Tuning the volume per atom of ZrCo2Si2 (I4/mmm) through the pressure

Our question concerns ZrCo2Si2 (I4/mmm): what pressure brings its volume per atom to 12.301 Å³, give or take 0.050 Å³? To find out, we run PBEsol calculations in Quantum ESPRESSO. You are limited to the settings 0, 5, 10, 15 and 20 GPa, and no runs can be made at values in between.

The first calculation, at 0 GPa, yields 13.139 Å³. Since the value is too high and pressure lowers the volume per atom, there is no need to test settings on the other side. The next run, at 10 GPa, produces 12.552 Å³. The linear estimate based on the last two runs is about 14.3 GPa. Since 15 GPa is the nearest setting we have, we run there and find 12.300 Å³. The result is within the accepted tolerance, so we can stop.